We looked among 9 crystals that contain gallium for one whose minimum direct gap came to 3.042 eV, within 0.080 eV, calculating one candidate after another with PBE in ABINIT. The calculations started from structures that had already been relaxed with PBEsol.

The table gives the mean atomic mass of each candidate, known in advance.

| candidate | structure | mean atomic mass (u) |
|---|---|---|
| AlGaInP3 | P3m1 | 50.7 |
| NbGaO4 | P-4m2 | 37.8 |
| GaAlAs2 | P-4m2 | 61.6 |
| AlGa2BN4 | P3m1 | 29.2 |
| Y2GaInN4 | R3m | 52.3 |
| Y2ScGaN4 | R3m | 43.6 |
| AlGaBN3 | P3m1 | 24.9 |
| MgGa2GeN4 | Pmm2 | 36.6 |
| Al5GaSb6 | P3m1 | 77.9 |

Earlier results for crystals that contain gallium showed that those with a higher mean atomic mass mostly had a smaller minimum direct gap, and this guided the choice.

The calculation for Y2ScGaN4, the first candidate, gave 1.375 eV. The value was too low, pointing to a lower mean atomic mass. The next candidate, AlGa2BN4 with 29.2 u, gave 3.080 eV. This was the crystal in question, since its value lay within the tolerance of the target.